# Pressure as a control on the density of Sr2HfSnO6 (P4/m)

At which pressure does the density of Sr2HfSnO6 (P4/m) come to 7.376 g/cm³, within 0.020 g/cm³? Calculations with PBEsol in Quantum ESPRESSO are used to answer this. Runs are possible at 0, 4, 8 and 12 GPa only, so the answer has to be one of these settings.

A first run is made at 0 GPa and gives 7.044 g/cm³. With the value too low, the choice of the next setting follows from the fact that pressure raises the density. It is 4 GPa, with a result of 7.214 g/cm³. Drawing a straight line through the last two results puts the target at about 7.8 GPa. Of the available settings, 8 GPa is nearest, and it gives 7.375 g/cm³. With this value inside the tolerance, the search stops after three runs.